# Screening crystals of space group C2/m for a chosen shear modulus

This search covers 13 crystals of space group C2/m. The target is a shear modulus of 39.9 GPa, within 3.0 GPa, and each candidate gets its own MACE-MPA-0 run in MACE.

The table lists the volume per atom of each candidate from earlier calculations.

| candidate | volume per atom (Å³) |
|---|---|
| Mg5ZnSe6 | 20.589 |
| CuAu3Sn4 | 22.753 |
| CoNi2Pd | 12.227 |
| HfNb | 20.178 |
| Mg4ZnO5 | 9.738 |
| CuRu | 13.002 |
| Li2TaVGa2S8 | 19.275 |
| Ba2TiRuO6 | 13.757 |
| Ta2W3 | 16.877 |
| Lu4HfSe4O4 | 18.818 |
| Mg3CdO4 | 10.676 |
| Ti2NiS4 | 16.182 |
| NbVGa6 | 15.292 |

For crystals of space group C2/m, those with a larger volume per atom mostly have a lower shear modulus. We use this to choose the next candidate. We start with CoNi2Pd, which gives 89.7 GPa. This is too high, so we pick a crystal with a larger volume per atom: Lu4HfSe4O4, at 18.818 Å³. It gives 40.7 GPa. This is the crystal we wanted. We stop here.